Runs with PET-OMat-S in UPET are used to find the biaxial strain in the (001) plane at which TiSiO4 (Cmmm) reaches a strain normal to the plane of -0.54 %. A deviation of up to 0.06 % is accepted. The runs are limited to -1, -0.5, +0.5 and +1 %.

We start at -1 %. The result is 0.60 %.
The value so far is too high. We know that a crystal that is stretched in a plane usually gets thinner across it. This points to -0.5 % as the next setting. It gives 0.29 %.
A linear estimate from the last two runs points to about +0.84 %. We run at +1 %, the closest setting available. The result is -0.53 %.
With -0.53 % at +1 %, the target is met after three runs.